### Which of the crystals of space group Pmmm that contain palladium has the transverse speed of sound I want?

My aim was a crystal with a transverse speed of sound of 2.591 km/s, within 0.020 km/s, chosen from 9 crystals of space group Pmmm that contain palladium. I calculated each candidate's transverse speed of sound in turn with PET-OMat-S in UPET.

For each candidate, the volume per atom is known from earlier calculations. Here are the values.

| candidate | volume per atom (Å³) |
|---|---|
| MnPd2Ru | 14.65 |
| MnFePdPt | 14.38 |
| MnCuPd2 | 14.29 |
| NiAg2Pd | 15.34 |
| FeCoPdRh | 13.29 |
| Ta2Ni5Pd5 | 13.77 |
| CoNiPd2 | 13.21 |
| MnFeNiPd | 12.95 |
| CoNiPdRu | 12.83 |

To pick the next candidate, I leaned on a pattern seen in earlier results for crystals of space group Pmmm that contain palladium: where the volume per atom is larger, the transverse speed of sound is mostly lower.

1. The search opens with FeCoPdRh, whose transverse speed of sound turns out to be 2.825 km/s.
2. Since the value is too high, I chose MnCuPd2, with a volume per atom of 14.29 Å³, which is larger. The result is 2.248 km/s.
3. Drawing a straight line through the last two results, I expect the target near a volume per atom of 13.70 Å³. The closest candidate left is Ta2Ni5Pd5, at 13.77 Å³, which gives 2.577 km/s.

With this, the search is over: this crystal is the one I was after.